## Identification of a crystal with a prescribed minimum direct gap among crystals of space group P-4m2

A minimum direct gap of 3.796 eV, within 0.100 eV, is sought among 11 crystals of space group P-4m2. For this purpose, the candidates are calculated individually with VASP at the HSE06 level. The structures used here were obtained from a previous relaxation with PBEsol.

Known values of the mean atomic mass are collected for every candidate in the table below.

```
candidate  mean atomic mass (u)
ZnCdO2                    52.45
NbInO4                    45.29
MgCdTe2                   97.98
ZnHgSe2                  105.98
NaCuHgTe2                108.47
Mg2SeS                    39.91
AlBP2                     24.93
Lu2O3                     79.59
ZrHfO4                    55.62
GaBSb2                    81.01
Pb2SeS                   131.36
```

Among crystals of space group P-4m2, earlier results indicate that the minimum direct gap is mostly smaller where the mean atomic mass is higher. This trend was used in selecting candidates.

For ZnHgSe2, the first candidate, the minimum direct gap is calculated to be 0.887 eV.

With the result below the target, NbInO4 is selected next for its lower mean atomic mass of 45.29 u. This yields 3.743 eV.

This crystal is thus the one sought, and no further candidates were calculated. In total, two runs were made.